It is to be determined which of 8 crystals of two elements reaches a maximum zone-centre phonon frequency without LO shift of 362.34 cm⁻¹, with a tolerance of 9.00 cm⁻¹. The calculations are run one candidate at a time in UPET, with PET-MAD-S 1.6. The mean atomic mass is already known for each candidate and is listed below.

| candidate | structure | mean atomic mass (u) |
|---|---|---|
| Ga2Mo | P6_3/mmc | 78.5 |
| Al5Cu | P2/m | 33.1 |
| AlRh7 | Fm-3m | 93.4 |
| BaSb2 | P6/mmm | 127.0 |
| MgS | P6_3mc | 28.2 |
| NbW5 | Cmmm | 168.7 |
| LaBr3 | P6_3/m | 94.7 |
| Al7Ru | Cmmm | 36.2 |

Previous calculations on crystals of two elements mostly show a lower maximum zone-centre phonon frequency without LO shift for those with a higher mean atomic mass. The search was guided accordingly. A first calculation for NbW5 yields 201.91 cm⁻¹. Since the value is too low, a lower mean atomic mass is looked for. AlRh7 (93.4 u) is chosen and gives 275.61 cm⁻¹. The value lies below the target, and a candidate with a lower mean atomic mass is taken: Al7Ru (36.2 u), which gives 360.70 cm⁻¹. The target of 362.34 cm⁻¹ is met within the tolerance, so this crystal is the one that was looked for.